Among 13 crystals that contain molybdenum, which one comes to a transverse speed of sound of 4.0 km/s, within 0.1 km/s? To find out, PBE calculations are run in the unnamed code, one crystal at a time.

For each candidate, the volume per atom is already available from earlier work. The table lists them.

| candidate | volume per atom (Å³) |
|---|---|
| Li2CuWMoO8 (P1) | 11.29 |
| TiAl6Mo (C2/m) | 15.44 |
| HfMoCN (P-3m1) | 11.50 |
| HfTiMo2C4 (C2/m) | 10.83 |
| Al2MoO6 (P4_2/mnm) | 9.86 |
| ZrMoN2 (R-3m) | 11.09 |
| Ga2MoO6 (P4_2/mnm) | 10.71 |
| In2MoO6 (P4_2/mnm) | 12.72 |
| NbMo3C2N2 (P3m1) | 10.51 |
| RuMo3 (Fm-3m) | 15.38 |
| NbWMo2 (Heusler) | 16.34 |
| WMo (Cmme) | 15.97 |
| CsLiMoO4 (F-43m) | 22.10 |

To choose among the candidates, we use what earlier results show for crystals that contain molybdenum: a larger volume per atom mostly comes with a lower transverse speed of sound.

1. The first candidate is WMo, with a transverse speed of sound of 3.0 km/s.
2. The value falls short, so the next choice is In2MoO6, with a smaller volume per atom of 12.72 Å³. It comes out at 3.3 km/s.
3. That is below the target, so the next candidate has a smaller volume per atom: NbMo3C2N2, at 10.51 Å³. It gives 5.1 km/s.
4. A straight line through the last two results puts the target at a volume per atom of about 11.86 Å³. Of the crystals left, HfMoCN comes nearest, at 11.50 Å³, and gives 3.6 km/s.
5. Through the last two results a straight line suggests a volume per atom near 11.24 Å³. Li2CuWMoO8, at 11.29 Å³, is the nearest of the remaining candidates and gives 2.8 km/s.
6. Contrary to the rule of thumb, Li2CuWMoO8 lands further from the target. The volume per atom is clearly not all that counts. We continue. Since the value lies below the target, we take Ga2MoO6, whose volume per atom is smaller at 10.71 Å³. Its result is 4.0 km/s.

This crystal is the one that was looked for, so the search stops here.